The aim of this search is an ionisation energy of 5.384 eV within 0.100 eV among 15 films with (001) faces. The ionisation energy of each candidate was calculated individually with LDA in SIESTA.

From earlier calculations, I have the following values of band gap for the candidates.

\begin{tabular}{lrrr}
\hline
candidate & crystal structure & film & band gap (eV) \\
\hline
Hf3V2O10(001) & – & 8 Å, V at the surface & 0.355 \\
Sr2Ca3Cl10(001) & – & 10 Å, Sr at the surface & 4.983 \\
CaSO4(001) & Cmcm & 10.5 Å & 5.799 \\
Ge(001) & diamond & 4.3 Å, H-capped & 2.201 \\
Si(001) & diamond & 10.9 Å, H-capped & 1.057 \\
ZnF2(001) & – & 8 Å, Zn at the surface & 3.952 \\
Na2AgCl3(001) & – & 8 Å, Na at the surface & 2.188 \\
Na3Li2Cl5(001) & – & 14 Å, Li at the surface & 4.997 \\
SrF2(001) & Pnma & 7.4 Å & 6.978 \\
MgF2(001) & rutile & 13.8 Å & 6.154 \\
HfO2(001) & – & 8 Å, Hf at the surface & 3.163 \\
Hf3Ta2O10(001) & – & 8 Å, Ta at the surface & 0.321 \\
Li2TiF6(001) & P4\_2/mnm & 8.9 Å & 4.685 \\
ZrTiO4(001) & I4\_1/a & 10.4 Å & 3.073 \\
Sn(001) & diamond & 6.5 Å, H-capped & 1.207 \\
\hline
\end{tabular}

To choose among the candidates, I relied on earlier results for films with (001) faces: in these, the ionisation energy is mostly higher where the band gap is larger.

The ionisation energy of ZrTiO4(001), the first candidate, is 7.441 eV. To bring the result down, I turned to Hf3Ta2O10(001), which has a smaller band gap of 0.321 eV. Its result is 3.608 eV. The last two results, joined by a straight line, point to a band gap of about 1.596 eV. Among those left, Sn(001) is closest, at 1.207 eV. It yields 5.128 eV. The value is below the target. Moving to a larger band gap, I calculated Na2AgCl3(001), whose band gap is 2.188 eV, and found 4.513 eV. Against the rule of thumb, Na2AgCl3(001) moved the result away from the target. The band gap evidently does not determine the outcome alone, and the search continued. To raise the result, I turned to Ge(001), which has a larger band gap of 2.201 eV. Its result is 5.434 eV. With this result, the crystal meets the target value 5.384 eV, and no further candidates were needed.